**Search for a longitudinal speed of sound target among crystals that contain carbon**

This section searches 12 crystals that contain carbon for a longitudinal speed of sound of 6.40 km/s within 0.30 km/s, calculating one candidate after another with revPBE in SIESTA 5.4.2.

Known volume per atom of the candidates (earlier calculations):

| candidate | structure | volume per atom (Å³) |
|---|---|---|
| SiC | zinc blende | 10.697 |
| ZrC | rock salt | 13.212 |
| SnCO4 | I-4 | 13.441 |
| TiC | rock salt | 10.328 |
| ZrTiC2 | P4/mmm | 11.892 |
| NbC | rock salt | 11.395 |
| SiC | P6_3mc | 10.657 |
| TiNbC2 | P4/mmm | 10.916 |
| HfC | rock salt | 12.768 |
| Ge3C | P-4m2 | 18.313 |
| TiWC2 | P4/mmm | 10.388 |
| TiTaC2 | P4/mmm | 10.866 |

For crystals that contain carbon, earlier results indicate that the longitudinal speed of sound is mostly lower where the volume per atom is larger. The search uses this as a guide.

Run 1: TiNbC2, 9.33 km/s. Since the value lies above the target, SnCO4 is chosen for its larger volume per atom of 13.441 Å³. It yields 4.13 km/s. A linear estimate gives about 12.339 Å³ for the volume per atom required. Among the candidates not yet calculated, HfC is closest at 12.768 Å³. Its result is 6.23 km/s. This crystal is the one sought, and the search ends after three runs.